Among 13 crystals that contain indium, a crystal with a maximum zone-centre phonon frequency without LO shift of 712.67 cm⁻¹ (tolerance 20.00 cm⁻¹) is sought. Candidates are calculated one after the other with PET-OMat-S using UPET. In the following table, the bulk modulus known from earlier calculations is shown for each candidate.

```
candidate,structure,bulk modulus (GPa)
BaSrIn4P4,P-3m1,48.4
In2Ni3Bi2,C2/m,83.6
InMoO4,Cmmm,176.4
GaIn3Sb2As2,Pmm2,43.6
In4Sb2AsP,P1,43.3
Ga6InN7,R-3m,189.9
Sc2Al3InN6,C2/m,136.3
Ga2InBi2P,P3m1,37.6
In5SbAs3P,R3m,46.1
InCuSnBi,P3m1,38.5
ScIn5N6,P31m,121.3
Ga3InBAs5,R3m,62.3
AlIn2Cu3O6,C2/m,135.5
```

For crystals that contain indium, a higher maximum zone-centre phonon frequency without LO shift has mostly been found together with a higher bulk modulus in earlier results, and candidates are chosen on this basis. The first candidate is In4Sb2AsP, and its maximum zone-centre phonon frequency without LO shift comes out as 278.69 cm⁻¹. Since the result is too low, a higher bulk modulus is required. The candidate Sc2Al3InN6 (136.3 GPa) gives 719.36 cm⁻¹. This crystal is accordingly taken as the one that was looked for, and no further crystals are examined.